# Exercise: adjusting the biaxial strain in the (111) plane to set the volume per atom of LiH (rock salt)

Using MACE with MACE-MPA-0, we search for the biaxial strain in the (111) plane at which the volume per atom of LiH (rock salt) equals 7.800 Å³ within 0.030 Å³. Calculations are possible at -3.6, -2.4, -1.2 and 0 %, but not at any setting in between.

The first calculation is made at 0 % and gives 7.984 Å³. The current value is too high, and stretching a crystal usually gives it more volume. This points towards -1.2 %, where the result is 7.810 Å³. That is within the tolerance, so the search finishes after two runs.